This section concerns the biaxial strain in its plane needed for the film height of Pt3Te2 (single layer) to reach 5.276 Å, within a tolerance of 0.009 Å. I ran PET-OMat-S calculations in UPET at successive settings. Calculations can be carried out only at the following settings: -2, -1, 0, +1 and +2 %.

I started the search at 0 %, which gave 5.232 Å. With the result below the target and no direction yet known, I tried +2 % next, which gave 5.159 Å.

From a linear estimate through the last two points, the target should lie at roughly -1.2 %. I chose -1 % as the nearest available setting, which gave 5.279 Å. With this value inside the tolerance, I stopped the search after three runs in total.